Which strain along [11-20] under uniaxial stress gives FeSbSe3 (R3c) a transverse strain of −0.203 %, within 0.050 %? Runs with SevenNet-0 in SevenNet 0.13.0 are used to find it. Runs are available only at -1.6, -0.8, +0.8 and +1.6 %.

The first run, at +1.6 %, gives −0.457 %. The last result was too low. The next setting was chosen on the side indicated by a known effect. That effect is that a crystal that is stretched in one direction usually shrinks across it. With −0.8 %, the value is 0.247 %.

A straight line through the last two results meets the target near +0.73 %. The run at +0.8 % gives −0.225 %. No further runs are needed. The tolerance is met.